Pressure as a control of the mean nearest-neighbour distance in LaClO (P4/nmm)

The aim is the pressure that brings the mean nearest-neighbour distance of LaClO (P4/nmm) to 2.5731 Å within 0.0020 Å. The calculations use PBEsol+D3 in SIESTA 5.4.2. Calculations are available only at 0, 1.5, 3 and 4.5 GPa.

A first run at 0 GPa returns 2.6023 Å. It is known that pressure usually brings the atoms closer together. As the result was too high, the search moved to 1.5 GPa and obtained 2.5858 Å. A straight line through the last two runs reaches the target at about 2.7 GPa. The nearest available setting, 3 GPa, gives 2.5721 Å. The result meets the target of 2.5731 Å within the tolerance, ending the search after three runs.

All runs are collected in the table below, in the order of execution.

| pressure (GPa) | mean nearest-neighbour distance (Å) |
|---|---|
| 0 | 2.6023 |
| 1.5 | 2.5858 |
| 3 | 2.5721 |